Tuning the volume per atom of AlB7P8 (P-6m2) by pressure

This search concerned the pressure needed for AlB7P8 (P-6m2) to reach a volume per atom of 16.0 Å³, within 0.1 Å³. The volume per atom was calculated with PET-MAD-S 1.6+D3(BJ), using UPET 0.3.1. Runs were possible at 0, 1.5, 3, 4.5 and 6 GPa and at no intermediate or further settings.

Starting at 0 GPa, the first result was 16.8 Å³. The value so far was too high. Since pressure lowers the volume per atom, the next run used 1.5 GPa, which gave 16.0 Å³. The search was therefore finished, having reached 16.0 Å³ within the tolerance.